Target: density of Nb3Si (Pm-3n) equal to 7.932 g/cm³ (tolerance 0.020 g/cm³). Varied: pressure. Method: r2SCAN, GPAW 26.7.0. Runs exist for 0, 2, 4, 6 and 8 GPa only. Other settings are not covered.

The search starts at 0 GPa, which gives 7.695 g/cm³.

The current value is too low. Since pressure raises the density, the next setting is 2 GPa, which gives 7.777 g/cm³.

Fitting a straight line to the last two results puts the target near 5.8 GPa. The run at 6 GPa, the closest available setting, gives 7.932 g/cm³.

That lies within the tolerance, so no further runs are made.